At which biaxial strain in the (0001) plane does the mean nearest-neighbour distance of Al3In5N8 (P3m1) reach 2.016 Å, within 0.001 Å? We answered this with calculations using PBE in Quantum ESPRESSO. The available runs are restricted to -1.6, -0.8, 0, +0.8 and +1.6 %, and intermediate settings were not computed.

The search began at +0.8 %, where the value is 2.022 Å. It is known that stretching a crystal usually moves its atoms apart. As the value so far is too high, the search turned to -0.8 %, where the result was 2.010 Å.

A straight line through the last two runs reaches the target at about 0.00 %. The nearest available setting is 0 %, which gives 2.016 Å. With this the target of 2.016 Å is met within the tolerance, and the search is complete.

All of these runs are collected in the following table in the order in which they were carried out.

| strain (%) | mean nearest-neighbour distance (Å) |
|---|---|
| 0.8 | 2.022 |
| -0.8 | 2.010 |
| 0 | 2.016 |